# Setting the mean nearest-neighbour distance of BiSbTe2 (P3m1) by varying the biaxial strain in the (0001) plane

We determine the biaxial strain in the (0001) plane at which BiSbTe2 (P3m1) has a mean nearest-neighbour distance of 3.062 Å. The tolerance is 0.002 Å. Calculations use PBE+D3 as implemented in CP2K. Calculations are available only at -3.6, -2.4, -1.2 and 0 %.

At 0 %, the first calculation yields 3.087 Å. The current result is too high. It is known that stretching a crystal usually moves its atoms apart. This points to -2.4 %, which yields 3.062 Å. The target, 3.062 Å, is thus met within the tolerance. In total the search took two runs.